Calculations with PET-OMat-S in UPET are used to search 9 crystals that contain niobium for a formation energy of -0.407 eV/atom, within 0.060 eV/atom. One candidate is calculated at a time. The candidates and their mean nearest-neighbour distance, as obtained in earlier calculations, are listed in the table below.

```
candidate	mean nearest-neighbour distance (Å)
HfNb (CsCl type)	2.96
HfTiNbN3 (Imm2)	2.18
Ti2Nb2C3N (I4/mmm)	2.18
TiNbMo2 (Imm2)	2.72
Sc2TaNbN4 (P-6m2)	2.22
NbCoSn (half-Heusler)	2.59
NbW4 (R-3m)	2.76
Nb3Co3SiGe2 (P-62m)	2.47
NbAlFe2 (Heusler)	2.56
```

For crystals that contain niobium, earlier results indicate that the formation energy is mostly higher where the mean nearest-neighbour distance is larger. This trend is used to select the next candidate.

A first calculation, for HfNb, gives 0.129 eV/atom. The result lies above the target, so TiNbMo2 is taken next because of its smaller mean nearest-neighbour distance of 2.72 Å. It gives -0.106 eV/atom. A linear estimate from the last two results places the target near a mean nearest-neighbour distance of 2.41 Å. The closest remaining candidate is Nb3Co3SiGe2, at 2.47 Å. Its result is -0.473 eV/atom. The linear estimate based on the last two results corresponds to a mean nearest-neighbour distance of approximately 2.51 Å. The next candidate is therefore NbAlFe2, with 2.56 Å, which gives -0.368 eV/atom. The search is therefore complete, with this crystal as the result after four runs.